Using PBE in GPAW 26.7.0, I searched for the biaxial strain in the (001) plane at which the calculated mean nearest-neighbour distance of InBi (P4/nmm) equals 3.1677 Å to within 0.0006 Å. Calculations can be carried out only at the following settings: 0, +0.5, +1 and +1.5 %.

I started the search at +0.5 %, which gave 3.1719 Å. It is known that stretching a crystal usually moves its atoms apart. As my value so far was too high, I moved to 0 %, where the calculation gave 3.1673 Å. With this value inside the tolerance, I stopped the search after two runs in total.